### On the pressure needed for a given mean nearest-neighbour distance in CdSnO2 (P4mm)

The question here is the pressure at which CdSnO2 (P4mm) attains a mean nearest-neighbour distance of 2.1673 Å, within 0.0005 Å, and it is answered by calculations with LDA in the unnamed code. Runs could be performed at 0, 0.5, 1 and 2 GPa and at no other settings.

Starting at 0 GPa, the value obtained is 2.1700 Å.
Here the value was too high, and pressure usually brings the atoms closer together. The next setting chosen on that basis was 1 GPa, giving 2.1648 Å.
On a straight line through the two latest results, the target falls at about 0.52 GPa, and the run at 0.5 GPa, the nearest available setting, gives 2.1673 Å.
The result falls within the tolerance, which concluded the search.